Crystals that contain germanium: locating a target minimum direct gap

This entry seeks, among 8 crystals that contain germanium, one with a minimum direct gap of 1.241 eV, within 0.070 eV. The minimum direct gap is calculated for one candidate at a time with PBE+D3(BJ) in VASP. Known values of the mean nearest-neighbour distance from earlier calculations are collected for all candidates here.

```
candidate   structure  mean nearest-neighbour distance (Å)
GeSn2Se6        P-31m                               2.6260
MgGeO2           P4mm                               2.0019
GeSn3O8          P2/m                               2.0370
PbGeO3           Cmcm                               2.0568
GeO2           P3_221                               1.7853
GePbCl6          P312                               2.4017
Zn2GeP2Cl2         C2                               2.3153
Zr2SiGeO8        Pmm2                               1.9129
```

Within crystals that contain germanium, earlier results link a larger mean nearest-neighbour distance to a smaller minimum direct gap in most cases, which guides the choice of candidates.

1. The first candidate is GeO2, with a minimum direct gap of 3.051 eV.
2. With the result too high, GePbCl6 is chosen for its larger mean nearest-neighbour distance of 2.4017 Å. It returns 2.297 eV.
3. Too high a value calls for a larger mean nearest-neighbour distance. The candidate GeSn2Se6, with 2.6260 Å, is calculated next and gives 0.434 eV.

For a target of 1.241 eV, the results and the search rule narrow the mean nearest-neighbour distance to the range from 2.4017 Å to 2.6260 Å. No remaining candidate lies in that range. The nearest value found belongs to GeSn2Se6: 0.434 eV.